Finding the pressure that gives K2LaCuCl6 (Fm-3m) the wanted change in volume per atom

The change in volume per atom of K2LaCuCl6 (Fm-3m) depends on the pressure. Target: −14.81 %, tolerance 0.50 %. Each run is a PET-OMAD-S calculation in UPET. The run grid is fixed at 2, 4, 6 and 8 GPa. Points between these settings cannot be run.

The first run is at 6 GPa. It gives −12.23 %. Too high, and one point cannot show the trend. Second run at 8 GPa: −15.02 %. This falls within the tolerance, and the search is done. An exact −14.81 % would fall near 7.85 GPa, interpolated between runs.